This memo reports a search for the biaxial strain in the (001) plane at which LaH2 (fluorite) has a density of 5.05 g/cm³, to within 0.01 g/cm³. All runs use r2SCAN in the unnamed code. Only the following settings can be checked: 0, +1, +2 and +3 %.

The first run, at 0 %, gives 5.14 g/cm³.

Current result: too high. It is known that stretching a crystal usually lowers its density. That points to +1 %, which gives 5.10 g/cm³.

The next setting comes from a straight line through the last two runs, which hits the target at roughly +2.2 %. Nearest available is +2 %, with 5.05 g/cm³.

That is within tolerance of the target, so the search stops here.

Below is the complete list of runs, kept in the order they were performed.

\begin{tabular}{lr}
\hline
strain (\%) & density (g/cm³) \\
\hline
0 & 5.14 \\
1 & 5.10 \\
2 & 5.05 \\
\hline
\end{tabular}